**Which of the crystals that contain gallium has the wanted minimum direct gap?**

Among 8 crystals that contain gallium, we look for one with a minimum direct gap of 3.4 eV, within 0.1 eV. The minimum direct gap is calculated with rSCAN using GPAW 26.7.0, for one candidate after another.

Earlier calculations already give the volume per atom of each candidate, as listed in the table below.

```
candidate,volume per atom (Å³)
GaAs (R-3m),23.25
GaP (zinc blende),20.54
YGaO3 (P6_3/mmc),12.40
GaAs (wurtzite),22.91
AgGaS2 (I-42d),21.64
LuAl2GaO6 (Cm),11.19
GaIn2AsP2 (P3m1),24.76
Al2Ga2AsP3 (Pm),21.08
```

In earlier results for crystals that contain gallium, the volume per atom and the minimum direct gap have mostly moved in opposite directions, so that a larger volume per atom usually means a smaller minimum direct gap. We follow this pattern when choosing the next candidate.

The first candidate is GaAs (R-3m), with a minimum direct gap of 0.8 eV. As the value falls short of the target, a crystal with a smaller volume per atom is chosen next. This is YGaO3, at 12.40 Å³, and the result is 3.4 eV. This crystal therefore meets the target, and the search stops after two runs.